There are 11 crystals that contain tantalum to choose from. We look for one with a maximum zone-centre phonon frequency without LO shift of 256.19 cm⁻¹, within 20.00 cm⁻¹. The maximum zone-centre phonon frequency without LO shift is calculated with PET-MAD-S 1.6 in UPET 0.3.1, one candidate at a time. We already have the mean atomic mass of each candidate. The table shows these values.

```
candidate   structure  mean atomic mass (u)
Ta3V2C5          Immm                  70.5
Hf2TaC3         P-3m1                  95.7
ZrTa2MoSi2       Fmm2                 100.9
TaSi4C5          Imm2                  35.3
TiTaNb2C4        P2/m                  57.8
TaW3             P2/m                 183.1
TaNbBi2O10         Pm                  60.8
Ta2WN3          P-6m2                  98.0
Ta2VW3           Cmmm                 160.7
TaMoN2           Pnnm                  76.2
HfTaNb2Si4       Pmm2                  82.2
```

We know something about crystals that contain tantalum from earlier results. When their mean atomic mass rises, their maximum zone-centre phonon frequency without LO shift mostly falls. So a candidate with a higher mean atomic mass likely has a lower maximum zone-centre phonon frequency without LO shift.

First comes HfTaNb2Si4. The calculated maximum zone-centre phonon frequency without LO shift is 392.11 cm⁻¹. The result is above the target. The next candidate should have a higher mean atomic mass. We take ZrTa2MoSi2, whose mean atomic mass is 100.9 u. It gives 393.23 cm⁻¹. ZrTa2MoSi2 did not behave as the rule of thumb predicts. Its result moved away from the target. The mean atomic mass is only a rough guide. We go on. We are above the target. Next is Ta2VW3, with a higher mean atomic mass of 160.7 u. Its result is 245.58 cm⁻¹. With 245.58 cm⁻¹, Ta2VW3 hits the target. The search ends after three runs.